This entry records a search among 9 crystals that contain silicon for one with a Young's modulus of 199 GPa, to within 9 GPa. Candidates are calculated one after another using rigid-ion Morse in LAMMPS. Earlier calculations provide the mean nearest-neighbour distance for every candidate, as given in the following table.

```
candidate   structure  mean nearest-neighbour distance (Å)
TiSi2GeO8          Pm                                 1.83
SnSiO4           Cmmm                                 1.84
Sc2SiGeO7          Cm                                 1.73
Sc2Si2O7         C2/m                                 1.70
Zn4SiGeO8         I-4                                 1.75
Mg3ZnSi2O8     Pmc2_1                                 1.73
Si3GeO8            C2                                 1.61
ZnSiO3            R3c                                 1.77
SiGeSn2O8        P2/m                                 1.88
```

The choice is guided by a trend seen in earlier results for crystals that contain silicon: where the mean nearest-neighbour distance is larger, the Young's modulus is mostly higher as well. For SiGeSn2O8, the first candidate, the calculation gave 331 GPa. The value lies above the target. The next calculation was for ZnSiO3, which has a smaller mean nearest-neighbour distance (1.77 Å), and the result was 198 GPa. The result matches the target of 199 GPa, so this is the crystal that was looked for. The search took two runs.